# Selection of a crystal by lattice parameter a from crystals with the rock-salt structure

This search looked for a crystal among 11 crystals with the rock-salt structure whose lattice parameter a came to 5.724 Å within 0.060 Å, calculating each candidate in turn with PET-MAD-S 1.6 in UPET 0.3.1.

The known values of mean atomic mass for the candidates were:

| candidate | mean atomic mass (u) |
|---|---|
| ScBi | 127 |
| ScTe | 86 |
| NaBr | 51 |
| CaS | 36 |
| ZnTe | 96 |
| LaO | 77 |
| LiCl | 21 |
| YN | 51 |
| BaSe | 108 |
| HfN | 96 |
| TiN | 31 |

Earlier results for crystals with the rock-salt structure had shown that those with a higher mean atomic mass mostly had a larger lattice parameter a. This guided the choice of candidates. The first candidate was BaSe, with a lattice parameter a of 6.636 Å. This was too high, so a crystal with a lower mean atomic mass came next: NaBr, with 51 u. It gave 5.950 Å. A straight line through the last two results put the target at a mean atomic mass of about 32 u. Of the remaining candidates, TiN (31 u) came nearest and gave 4.241 Å. Since the value was below the target, the search moved to a higher mean atomic mass with CaS, at 36 u, which gave 5.706 Å. With this result, the crystal that had been sought was found after four runs.